Biaxial strain in the (001) plane required for a target effective electron mass in AlB2N3 (Cm)

This memo describes a search for the biaxial strain in the (001) plane at which AlB2N3 (Cm) has an effective electron mass of 2.12 mₑ, within 0.06 mₑ. Each run is a calculation with rev-vdW-DF2 in VASP 6.6.1. Only the settings -2.4, -1.2, 0 and +2.4 % can be used for the calculations.

A first run at 0 % gives 1.38 mₑ. The value is too low, and a single run does not indicate the direction. A second run at +2.4 % therefore follows, and it gives 2.14 mₑ. This is within the tolerance, so the search ends here after two runs. An interpolation between the runs gives about +2.34 % as the setting for exactly 2.12 mₑ.